### Finding the biaxial strain in the (001) plane that gives MgZnBi4O12 (Pm) a chosen volume per atom

We look for the biaxial strain in the (001) plane at which the volume per atom of MgZnBi4O12 (Pm) reaches 13.488 Å³ within 0.030 Å³, and answer this with PBEsol calculations in the unnamed plane-wave code. Calculations are possible at -1.6, -0.8, 0, +0.8 and +1.6 % and at no intermediate or further settings.

Our first run uses 0 % and returns 13.347 Å³.
The current result is too low. It is known that stretching a crystal usually gives it more volume. The search accordingly steps to +1.6 %, where the value becomes 13.624 Å³.
A straight line through the two latest results crosses the target near +0.81 %. We therefore calculate at +0.8 %, the nearest setting, and get 13.488 Å³.
This lies within the tolerance of the target, so the search ends.